This search looks for the strain along [11-20] under uniaxial stress that brings the volume per atom of ZnCd2HgS4 (P3m1) to 23.29 Å³, with a tolerance of 0.02 Å³, using Stillinger-Weber calculations run in LAMMPS. The calculations are restricted to the following settings: -3, -2, -1 and 0 %.

The first run, at 0 %, gives 23.50 Å³. With the value too high, the choice of the next setting follows from the fact that stretching a crystal usually gives it more volume. Accordingly, −2 % is tried next, and it yields 23.29 Å³. This is within the tolerance, and the search ends with two runs in total.